This section finds the biaxial strain in the (001) plane that gives ScTaPb2O6 (Pmm2) an electronic permittivity of 6.451, within 0.005. All runs used PBEsol as implemented in VASP 6.6.1. Only -1, -0.5, 0, +0.5 and +1 % are available as settings for the runs.

At 0 %, the result is 6.431.
Too low. The next run, at -1 %, shows which way to go: it gives 6.376.
From a straight line through the last two results, the target lies at about +0.36 %. At +0.5 %, the closest setting, the value is 6.452.
This meets the target within the tolerance. The search required three runs.